The search covers 9 films that contain tellurium, with the goal of an electron affinity of 3.6 eV to within 0.1 eV. Candidates are calculated one by one with r2SCAN+D3(BJ) as implemented in the unnamed code. Values of the band gap for the candidates are known from earlier calculations and are collected below.

```
candidate,crystal structure,film,band gap (eV)
MgZnHgTe3(100),Imm2,11.2 Å,1.566
Zn2BeTeSe2(11-20),P3m1,9.9 Å,2.485
MgZn2Te3(100),Imm2,10.9 Å,2.393
MgHgTe2(110),I-42d,6.8 Å,1.882
Zn4CdTe4Se(100),Imm2,8.6 Å,2.196
Sr5TeSe4(001),I4/m,6.3 Å,2.843
GaHgSbTe(11-20),R3m,4.4 Å,1.407
Zn5Be15Te2S18(11-20),–,"9 Å, Te at the surface",2.871
Ag2GeTeS2(010),Imm2,11.9 Å,0.547
```

The choice is guided by earlier results for films that contain tellurium, in which a larger band gap was mostly accompanied by a smaller electron affinity.

The first candidate is MgZn2Te3(100), whose electron affinity comes out as 3.2 eV. The result lies below the target, so the search turns to MgHgTe2(110), whose band gap of 1.882 eV is smaller. Its calculated value is 3.6 eV. After two runs, MgHgTe2(110) is found to meet the target, with a calculated value of 3.6 eV.